## A screen of crystals that contain zinc by band gap

Using mBJ in VASP 6.6.1, we calculate the band gap of 9 crystals that contain zinc one by one until one reaches 3.08 eV, within 0.07 eV. The crystal structures were relaxed beforehand with LDA, a different method from the one used for the values here.

The table below lists each candidate with its mean atomic mass, which is known in advance.

```
candidate   structure  mean atomic mass (u)
Cs2Zn3SeN2     P6/mmm                  71.1
CdZnS2          P-4m2                  60.5
Mg2Zn3O5           Cm                  32.5
MgZn2S3          Imm2                  41.9
ZnCdSeS           R3m                  72.2
MgZnO2          P-4m2                  30.4
Zn4CdSe5        I-4m2                  76.9
MgZn2CdO4        P3m1                  41.4
MgZn2Se3         Imm2                  65.3
```

Within crystals that contain zinc, the band gap has mostly been smaller where the mean atomic mass is higher, according to earlier results. This rule, limited to crystals that contain zinc, steers the choice of candidates.

The search starts with MgZn2S3, which gives 4.26 eV.

The value is too high. A higher mean atomic mass should help, so Cs2Zn3SeN2 (71.1 u) is next. Its result is 1.82 eV.

A linear estimate through the last two results gives a mean atomic mass of about 56.0 u. Next is CdZnS2, with 60.5 u, the closest among the remaining candidates. The result is 3.13 eV.

That is within the tolerance of the target, and this crystal is the one we wanted.